There are 13 crystals that contain tin to choose from. The aim is a formation energy of -0.458 eV/atom, within 0.080 eV/atom. Candidates are calculated one after the other with r2SCAN+rVV10 in the unnamed plane-wave code. We already have the volume per atom of each candidate from earlier calculations. The values are as follows.

| candidate | structure | volume per atom (Å³) |
|---|---|---|
| NiAuSn | I4/mmm | 17.00 |
| Mg3SnO | Pm-3m | 16.28 |
| ZnSnTe2 | P-6m2 | 37.36 |
| PtSnSb | Pmn2_1 | 23.25 |
| TaSn2BiO6 | Amm2 | 15.99 |
| SnPbTeO2 | I4mm | 19.46 |
| SnPb3Se4 | C2/m | 31.04 |
| NiSn | Pnma | 16.45 |
| HgSnPb4Te6 | P-3m1 | 32.58 |
| CuAuSn6Bi2 | C2 | 25.41 |
| Zr3SnPb2O9 | P-3m1 | 14.35 |
| Hf3SnSe2S6 | C2/m | 23.55 |
| Si3GeSn4O16 | Imm2 | 10.03 |

Within crystals that contain tin, crystals with a larger volume per atom mostly show a higher formation energy. This comes from earlier results. It guides which candidate we try.

First, CuAuSn6Bi2 is calculated. Its formation energy is 0.073 eV/atom.

The value is too high. We therefore choose a crystal with a smaller volume per atom. That crystal is SnPbTeO2, with 19.46 Å³. It gives -1.021 eV/atom.

Drawing a straight line through the two latest results gives a volume per atom of about 22.52 Å³. The nearest candidate left is PtSnSb, with a volume per atom of 23.25 Å³. Its result is -0.491 eV/atom.

The value meets the target of -0.458 eV/atom. The search ends with this crystal.